The aim is to find the pressure that brings the density of Co5Pd3Si2Ge2 (Pmm2) to 9.07 g/cm³, within a tolerance of 0.01 g/cm³. The calculations are carried out with PBE in the unnamed code. The accessible settings are limited to 0, 1.5, 3 and 4.5 GPa, and the answer is therefore confined to these values.

A first calculation was made at 0 GPa. It gave 8.93 g/cm³.

Given that pressure raises the density, a value that is too low indicates on which side the next setting should lie. Accordingly, 3 GPa was chosen and gave 9.07 g/cm³. The target is thus met within the tolerance, and the search concludes.